This section searches 11 crystals of space group Amm2 that contain platinum for one with a mean nearest-neighbour distance of 2.774 Å. A deviation of 0.010 Å is allowed. Each candidate is calculated separately with EAM in LAMMPS 22 Jul 2025.

For all candidates, the mean atomic mass is already available. The following table lists it.

| candidate | mean atomic mass (u) |
|---|---|
| Fe3Ni5Pt8 | 126.35 |
| Co2Ni2Pd3Pt | 93.70 |
| AgAu2PdPt2 | 166.40 |
| Fe3Ni5Pt4 | 103.44 |
| Fe2CoNi8Pt | 69.60 |
| Fe2Ni4PdPt | 81.00 |
| AgAu2Pt3 | 181.17 |
| Fe9NiPdPt | 71.90 |
| Fe3Co5Pt8 | 126.43 |
| Cu3AgPt2 | 114.78 |
| Co2Ni2PdPt3 | 115.86 |

Earlier results for crystals of space group Amm2 that contain platinum show a trend. Those with a higher mean atomic mass mostly have a larger mean nearest-neighbour distance. We use this to guide the choice.

First, Fe2Ni4PdPt is calculated. The result is 2.511 Å. The last result is below the target. So I looked for a higher mean atomic mass. AgAu2Pt3 has a mean atomic mass of 181.17 u and gives 2.777 Å. This crystal meets the target. No further candidates need to be checked.